The question is which of 11 crystals that contain germanium has a minimum direct gap of 1.1 eV, within 0.2 eV. The minimum direct gap is calculated with r2SCAN in the unnamed code, one candidate at a time. Based on earlier calculations, the candidates have the following formation energy:

```
candidate            formation energy (eV/atom)
CaGeO3 (R-3)                              −2.45
Ti4PdPt3Ge4 (P-43m)                       −0.90
Cs2GePbCl6 (Fm-3m)                        −1.64
TiGeO4 (I-4m2)                            −2.52
YNbSiGeO8 (I-4m2)                         −2.85
ZnGeAs2 (I-42d)                           −0.23
Mg2SiGeO6 (R3)                            −2.64
Ge2SnTe2S (Cm)                            −0.15
SiGe2SnO8 (C2/m)                          −2.04
ZrGeO4 (C2/m)                             −2.67
SiGe3O8 (C2)                              −2.06
```

Among crystals that contain germanium, a higher formation energy mostly goes with a smaller minimum direct gap, at least in earlier results. That is a useful guide here.

For CaGeO3, the first candidate, the calculation gives 5.1 eV. Since the result is above the target, I picked ZnGeAs2, with a higher formation energy of −0.23 eV/atom, and got 0.6 eV. Too low. Moving to a lower formation energy, the next candidate is Ti4PdPt3Ge4 at −0.90 eV/atom, giving 1.1 eV. This crystal matches 1.1 eV within tolerance, which ends the search.